At what pressure does HfO2 (P4_2/nmc) reach a density of 10.07 g/cm³, within 0.03 g/cm³? Calculations with PBE in the unnamed code can answer that, as follows. Of all the settings one might want, only -2, -1, 0, 3, 7, 15, 30, 50, 75 and 100 GPa can actually be computed.

Starting at 75 GPa, the calculation gives 12.89 g/cm³. Here it helps to recall that pressure raises the density. The value is currently too high, so the next run uses 7 GPa and gives 10.60 g/cm³. A linear estimate based on the last two runs suggests −8.7 GPa. The closest setting is −2 GPa, and the calculation there gives 10.09 g/cm³. That is within tolerance of the target, so the search stops here.